The task is to find, among 9 crystals of three elements, one with a longitudinal speed of sound of 5.5 km/s, within 0.1 km/s. Candidates are calculated one by one with PET-OMat-S in UPET. The mean atomic mass is known for every candidate. It is given below:

```json
[
  {"candidate": "Nb2BP (P6_3/mmc)", "mean atomic mass (u)": 56.90},
  {"candidate": "TiNb2Al9 (C2/m)", "mean atomic mass (u)": 39.71},
  {"candidate": "CoNi2Cu2 (R-3m)", "mean atomic mass (u)": 60.68},
  {"candidate": "Cr5AlSi4 (P4/mmm)", "mean atomic mass (u)": 39.93},
  {"candidate": "MnCo3Ni (R3m)", "mean atomic mass (u)": 58.09},
  {"candidate": "Mg4TeSe3 (P-43m)", "mean atomic mass (u)": 57.72},
  {"candidate": "Ca2GeSn (Amm2)", "mean atomic mass (u)": 67.87},
  {"candidate": "TiV3W8 (P-4m2)", "mean atomic mass (u)": 139.28},
  {"candidate": "La2V2O7 (Fd-3m)", "mean atomic mass (u)": 44.70}
]
```

Earlier results for crystals of three elements show that a higher mean atomic mass mostly goes with a lower longitudinal speed of sound. This guides the choice among these candidates.

1. First comes TiNb2Al9. The calculated longitudinal speed of sound is 7.6 km/s.
2. The result is above the target, so we pick a crystal with a higher mean atomic mass. This is Ca2GeSn, with 67.87 u. It yields 4.2 km/s.
3. The last two results, joined by a straight line, suggest a mean atomic mass of about 57.10 u. Next is Nb2BP, whose mean atomic mass of 56.90 u comes nearest. It gives 7.6 km/s.
4. A linear estimate from the last two results points to a mean atomic mass of about 63.68 u. The closest candidate left is CoNi2Cu2, with 60.68 u. Its result is 5.5 km/s.

Its result meets the target of 5.5 km/s. This crystal is the answer.